The density of Cu2GeSe3 (Imm2) is to be brought to 5.574 g/cm³, within 0.004 g/cm³, by choosing the biaxial strain in the (001) plane. Calculations use PET-MAD-S 1.6 in UPET 0.3.1. Only the settings -1, -0.5, 0, +0.5 and +1 % are available for calculation.

At 0 %, the first run yields 5.591 g/cm³. The search has so far given a value that is too high. We used the fact that stretching a crystal usually lowers its density to choose the next setting. That setting is +1 %. The result is 5.552 g/cm³. A straight line through the last two runs reaches the target at about +0.44 %. The nearest available setting is +0.5 %, which gives 5.571 g/cm³. This result matches the target of 5.574 g/cm³ within the tolerance. The search ends here, after three runs.

All runs described above are collected in the following table in chronological order.

\begin{tabular}{lr}
\hline
strain (\%) & density (g/cm³) \\
\hline
0 & 5.591 \\
1 & 5.552 \\
0.5 & 5.571 \\
\hline
\end{tabular}